### Search among crystals of space group I-4 for a target minimum direct gap

The minimum direct gap is calculated with HSE06 in the unnamed plane-wave code for one candidate at a time, until one of 8 crystals of space group I-4 gives 2.39 eV within 0.20 eV. Structures relaxed beforehand with PBE were used. For each candidate, the known mean atomic mass is given in the following table.

```
candidate   mean atomic mass (u)
ScPO4                         23
BPO4                          18
Mg4SiGeO8                     23
GaPO4                         27
ZrZnCu2S4                     51
Cd4SiGeO8                     48
AlPO4                         20
Li2CdSiTe4                    83
```

For crystals of space group I-4, earlier calculations indicate that the minimum direct gap is mostly smaller where the mean atomic mass is higher. Candidates are selected with this in mind. First, ScPO4 is calculated. Its minimum direct gap is 6.69 eV. This is too high, so a crystal with a higher mean atomic mass is taken next: ZrZnCu2S4, with 51 u. It gives 2.50 eV. This matches 2.39 eV within the tolerance, so the search is concluded with this crystal.